Calculations with MACE at the MACE-MPA-0 level are applied to 9 crystals of three elements, one at a time, to find a crystal whose longitudinal speed of sound is 3.267 km/s within 0.200 km/s. Earlier calculations provide the mean nearest-neighbour distance for every candidate, as summarised below.

```
candidate,structure,mean nearest-neighbour distance (Å)
Hf3WO8,C222,2.067
FeCoPt,P3m1,2.531
ThLaZn4,Pmmm,2.848
NaSbS2,R-3m,2.830
Si2N2O,Imm2,1.675
Zr4CN3,Pm-3m,2.313
CoNiRu2,R-3m,2.584
PdPtGe2,Pmn2_1,2.513
LuNbO4,P2/c,1.983
```

The choice of candidates was guided by earlier results for crystals of three elements, in which a larger mean nearest-neighbour distance is mostly accompanied by a lower longitudinal speed of sound. FeCoPt is taken as the first candidate and yields 4.737 km/s. Too high a result leads next to NaSbS2, whose mean nearest-neighbour distance of 2.830 Å is larger, and the calculation gives 4.416 km/s. The value lies above the target, which points to a candidate whose mean nearest-neighbour distance is larger. For ThLaZn4, with 2.848 Å, the result is 3.381 km/s. As this result meets the target within the tolerance, this crystal is the one being looked for, and the search was complete after three runs.